## Finding a target electron affinity among films that contain oxygen

Target: an electron affinity of 3.669 eV ± 0.100 eV, among 8 films that contain oxygen. Each electron affinity is calculated individually with PBEsol in the unnamed plane-wave code.

The table lists the band gap of each candidate, taken from earlier calculations.

```
candidate       crystal structure    film  band gap (eV)
Ba2SnPbO6(100)               I4/m  11.8 Å            0.3
KLaTiO4(100)               P4/nmm   9.5 Å            2.5
Al2O3(11-20)                  R-3   9.6 Å            3.7
HfCdO3(11-20)                 R3c   8.3 Å            2.2
Ba2Sn3O8(110)                C2/m  17.1 Å            2.0
Ga2O3(001)                   C2/m   5.6 Å            1.4
HgSO4(100)                 Pmn2_1   6.6 Å            1.8
ZnCdO2(11-20)                P3m1  13.5 Å            0.5
```

Previous results for films that contain oxygen show band gap and electron affinity moving in opposite directions in most cases, with a larger band gap usually paired with a smaller electron affinity. This guides the selection.

We start with ZnCdO2(11-20). Its electron affinity comes out as 5.185 eV. That is too high, so a crystal with a larger band gap comes next: HgSO4(100), with a band gap of 1.8 eV. It gives 5.691 eV. Contrary to the rule of thumb, HgSO4(100) moved the result away from the target. The band gap alone does not decide. Since the value is too high, we choose Al2O3(11-20), whose band gap is larger at 3.7 eV. The result is 3.631 eV. It is the crystal that was looked for, found after three runs.